Adjusting biaxial strain in its plane to reach a set electron affinity for HfSn3S8 (single layer)

The electron affinity of HfSn3S8 (single layer) is to be brought to 5.93 eV (tolerance 0.01 eV) by varying the biaxial strain in its plane. Each run uses LDA in SIESTA 5.4.2. Only the following settings are open for runs: -1, 0, +1 and +2 %.

Initial setting 0 %. Result: 6.00 eV. With the value too high and only one run so far, the next run is at +2 %. It gives 6.12 eV. A linear estimate gives about -1.2 %. Run at -1 %, nearest possible: 5.93 eV. The target was 5.93 eV, and this result is within tolerance. Done.